The density of Sn2SeS (Pmn2_1) is to be brought to 5.554 g/cm³, within 0.040 g/cm³, by choice of the pressure. Runs at several settings are calculated with rVV10 in the unnamed plane-wave code. Runs may be carried out at 0, 2, 4 and 6 GPa, and at no other settings.

The search is started at 0 GPa, where 5.267 g/cm³ results. Because pressure raises the density, a value that is too low indicates on which side the next setting should lie. The setting 2 GPa was taken and yielded 5.575 g/cm³.

The target of 5.554 g/cm³ is reached within the tolerance. No further settings were tried. By interpolation between runs, the exact value of 5.554 g/cm³ corresponds to about 1.86 GPa.